**Choice of the strain along [0001] under uniaxial stress for a wanted minimum direct gap in Ga3AlN4 (P3m1)**

The task is set for Ga3AlN4 (P3m1). At which strain along [0001] under uniaxial stress does its minimum direct gap come to 2.242 eV, within 0.010 eV? Calculations with PBEsol in GPAW 26.7.0 are used to answer this. Available settings: -1, 0, +1 and +2 %. No other settings can be run.

The search is started at 0 %. The result is 2.166 eV. The value is too low. Which way to go cannot be told from one run. A second run at +2 % gives 1.981 eV. The target is placed at about -0.8 % by a straight line through the last two runs. The run at -1 %, the nearest setting, gives 2.248 eV. At -1 %, 2.248 eV is obtained. This meets the target of 2.242 eV. In all, three runs were made.